**Screening crystals of three elements for a wanted isotopically pure lattice thermal conductivity at 300 K**

We want to find, among 12 crystals of three elements, one with an isotopically pure lattice thermal conductivity at 300 K of 30 W/(m K) (within 3 W/(m K)). Each candidate is calculated in turn using PBEsol in VASP. From earlier calculations, the Debye temperature of each candidate is already known:

| candidate | elastic Debye temperature (K) |
|---|---|
| MgZn5Se6 (Pmm2) | 267 |
| TiPtSn (half-Heusler) | 301 |
| ScAl2N3 (P3m1) | 628 |
| In4AsP3 (P-43m) | 278 |
| ScAuSi (half-Heusler) | 315 |
| NaLi7Se4 (P-43m) | 346 |
| TiCoBi (half-Heusler) | 314 |
| LuPdSb (half-Heusler) | 264 |
| VFeSb (half-Heusler) | 376 |
| Al3InP4 (P-43m) | 438 |
| B4SbP3 (P-43m) | 788 |
| Sr2PI (R-3m) | 223 |

Earlier results show that, for crystals of three elements, those with a higher Debye temperature mostly have a higher isotopically pure lattice thermal conductivity at 300 K. The choice of candidates follows this. I started with TiPtSn, whose isotopically pure lattice thermal conductivity at 300 K comes out as 19 W/(m K). That is too low, so the next candidate should have a higher Debye temperature: NaLi7Se4, with 346 K. It gives 5 W/(m K). The rule of thumb fails for NaLi7Se4, whose result is further off. The Debye temperature is only part of the picture, so the search continues. Since the result is too low, I moved to a crystal with a higher Debye temperature, namely Al3InP4 (438 K), which gives 30 W/(m K). This crystal matches the target within tolerance, which ends the search.